Calculations at the MACE-MPA-0 level in MACE 0.3.16 are used here to find at which biaxial strain in the (001) plane the in-plane stress of ZnGeN2 (Pna2_1) equals 7.443 GPa, within 0.800 GPa. Runs are possible only at the following settings: -2, -1, +1 and +2 %.

At -1 %, the first result is -4.070 GPa. So far the result is too low. It is known that more stretching needs more tensile stress. Following this, the search moves to +2 % and obtains 7.150 GPa. With this result inside the tolerance, no further runs are needed.